This search covers 15 crystals that contain strontium. The target is a formation energy of -0.4842 eV/atom, within 0.1000 eV/atom. We run MACE-MPA-0 in MACE 0.3.16 for one candidate at a time.

The table below shows the mean nearest-neighbour distance for each candidate. These values come from earlier calculations.

```
candidate     structure  mean nearest-neighbour distance (Å)
SrTaZnO4           I4mm                               2.0418
Sr2RuSnO6        P4/mmm                               2.1815
SrSc2HfO6           R32                               2.0534
Sr3Zr2HfO9       P4/mmm                               2.2547
SrHgPBr            Pmm2                               2.7818
SrYGaO4            I4mm                               2.0831
Ba2SrZrTi2O9       Cmmm                               2.1659
SrHfNi4Si4         C2/m                               2.4176
Sr2Zr7O16           R-3                               2.1482
NaSrIn3P4         P-43m                               2.6660
BaSrZrSnO6        F-43m                               2.2576
BaSrZrSnO6       I4/mmm                               2.2511
SrHfRu2Si2         P4mm                               2.6076
Sr2CuTeO6         Fm-3m                               2.1444
BaSrRuSnO6          I-4                               2.1745
```

This rule holds for crystals that contain strontium in earlier results: if the mean nearest-neighbour distance is larger, the formation energy is mostly higher too. It guides the search.

1. The first candidate is SrSc2HfO6. The calculation gives -3.3694 eV/atom.
2. The result is too low, so we go to a larger mean nearest-neighbour distance. The next candidate is NaSrIn3P4 (mean nearest-neighbour distance 2.6660 Å). We get -0.3093 eV/atom.
3. A straight line through the last two results reaches the target at a mean nearest-neighbour distance of about 2.6310 Å. The nearest remaining candidate is SrHfRu2Si2, with 2.6076 Å. We get -0.5532 eV/atom.

This is the crystal we were looking for.